### Searching over the share of Se replaced by Te for a wanted lattice parameter a of SnPbSeS (R3m)

At which share of Se replaced by Te does the lattice parameter a of SnPbSeS (R3m) reach 7.606 Å? We allow a tolerance of 0.020 Å and find the answer with r2SCAN+rVV10 calculations in the unnamed plane-wave code. Before we look for an answer, keep in mind that calculations can only be run at a fixed set of settings, namely 0, 33.3, 66.7 and 100 %.

The first run, at 66.7 %, gives 7.467 Å. So far the value is too low. To learn which way to move, we need a second point, and we take it at 33.3 %. The result is 7.397 Å.

Moving that way took us further from the target. We therefore go to the other side, to 100 %. The result is 7.605 Å. We have reached 7.606 Å within the tolerance, and the search ends here.